Search for a given net spin moment per atom in films with (010) faces

Aim: among 14 films with (010) faces, find one with a net spin moment per atom of 0.56 μB, within 0.07 μB. Candidates are calculated one by one with PBEsol in Quantum ESPRESSO. Each candidate's mean nearest-neighbour distance, taken from earlier calculations:

| candidate | crystal structure | film | mean nearest-neighbour distance (Å) |
|---|---|---|---|
| Zr2Ti2CrN5(010) | Immm | 6.5 Å | 2.1102 |
| FeCoNi(010) | Imm2 | 8.8 Å | 2.4345 |
| NiCuRu(010) | Imm2 | 5.4 Å | 2.4937 |
| Fe3Co(010) | Cmmm | 7.9 Å | 2.3933 |
| V2CoSe4(010) | C2/m | 5.0 Å | 2.3235 |
| NbVO4(010) | Pmma | 7.8 Å | 1.8372 |
| Ca3MnO4(010) | C2/m | 5.0 Å | 2.0952 |
| Ir3Ru3Se2O10(010) | – | 10 Å, Se at the surface | 1.9801 |
| CrF2(010) | P2_1/c | 4.6 Å | 1.9654 |
| Fe2Co2NiPt(010) | Amm2 | 7.3 Å | 2.4573 |
| FeCo2Ru(010) | – | 8 Å, Ru at the surface | 2.3999 |
| CrPbO4(010) | Cmmm | 6.7 Å | 1.9468 |
| BaNiF4(010) | Cmc2_1 | 7.2 Å | 2.0823 |
| Li2VMoO4(010) | C2/m | 6.9 Å | 1.9508 |

Since a larger mean nearest-neighbour distance has mostly meant a larger net spin moment per atom for films with (010) faces in earlier results, the next candidate is picked by its mean nearest-neighbour distance.

The first candidate, Li2VMoO4(010), gives 0.05 μB.

To go up, the next choice is Ca3MnO4(010), whose mean nearest-neighbour distance of 2.0952 Å is larger. It gives 0.55 μB.

That matches the target of 0.56 μB, so this is the crystal sought, found after two runs.